Goal: among 12 crystals of three elements, one with a volume per atom of 16.414 Å³, within 0.800 Å³. The volume per atom is calculated per candidate with r2SCAN+rVV10 in VASP.

The following table gives the known mean atomic mass for each candidate.

| candidate | mean atomic mass (u) |
|---|---|
| SnICl (Pnma) | 93.7 |
| Sn2SeS3 (Pm) | 68.8 |
| BaMgGa3 (I-4m2) | 74.2 |
| Ta4TeS7 (R3m) | 89.7 |
| ZnCd2Te3 (I-4m2) | 112.2 |
| YAgS2 (P-42_1m) | 65.2 |
| GaBN2 (C2/m) | 27.1 |
| TiTaO4 (R-3m) | 48.8 |
| HfTiO4 (F-43m) | 48.4 |
| NaZnN (half-Heusler) | 34.1 |
| MgSnSe2 (P4mm) | 75.2 |
| Ge4Te3S (Pm) | 88.2 |

For crystals of three elements, earlier results link a higher mean atomic mass to a larger volume per atom in most cases. The choice of candidates follows this rule.

The first candidate is MgSnSe2. Its volume per atom comes out as 27.516 Å³. This is too high, so the next candidate has a lower mean atomic mass: NaZnN, with 34.1 u. It gives 12.088 Å³. The last two results, joined by a straight line, point to a mean atomic mass near 45.6 u. Running HfTiO4, whose mean atomic mass of 48.4 u is the nearest among those left, gives 26.890 Å³. This search ends after three runs with no match for the target of 16.414 Å³. By the search rule, the mean atomic mass of the wanted crystal should lie between 34.1 u and 48.4 u. No candidate left on the list has a mean atomic mass there. The best result so far was that of NaZnN, at 12.088 Å³.